We search for the share of Na replaced by Li that sets the mean nearest-neighbour distance of NaBiS2 (R-3m) to 2.842 Å within 0.006 Å. Each run uses optB88-vdW in SIESTA. Calculations are available only at 0, 33.3, 66.7 and 100 %.

Our first run uses 100 % and returns 2.770 Å.

The opening run, at an extreme setting, returns too low a value. This leaves settings on one side only. With 33.3 %, the result is 2.842 Å. With this result inside the tolerance, the search stops.